The band gap of InP (zinc blende) is to be brought to 0.86 eV, within 0.01 eV, by choice of the shear strain ε_xy. Runs at several settings are calculated with r2SCAN in the unnamed plane-wave code. No settings other than 0, +0.29, +0.57, +0.86, +1.14, +1.43, +1.71 and +2 % are accessible for the runs.

A starting run at +0.86 % yields 0.97 eV.

The result is too high, and the direction cannot be told from a single run. At +1.71 %, 0.89 eV is then found.

The last two runs are joined by a straight line, which meets the target at about +2.03 %. The nearest setting, +2 %, gives 0.86 eV.

This result is accepted, as it falls within the tolerance of the target. The search required three runs.

All runs described above are listed in the table below, in the order in which they were carried out.

| strain (%) | band gap (eV) |
|---|---|
| 0.86 | 0.97 |
| 1.71 | 0.89 |
| 2 | 0.86 |